This entry determines, by PET-MAD-S 1.6 calculations in UPET, the pressure at which Zr2HfSnS8 (I-4) attains a lattice parameter c of 12.95 Å within 0.01 Å. The available settings are limited to 0, 1, 2 and 4 GPa. No other settings can be run.

The run at 0 GPa comes first and gives 13.07 Å.

Because pressure usually shortens the lattice parameters, a value that is too high tells me which side to search. I choose 2 GPa and obtain 12.96 Å.

This result lies close enough to 12.95 Å, and the search ends after two runs.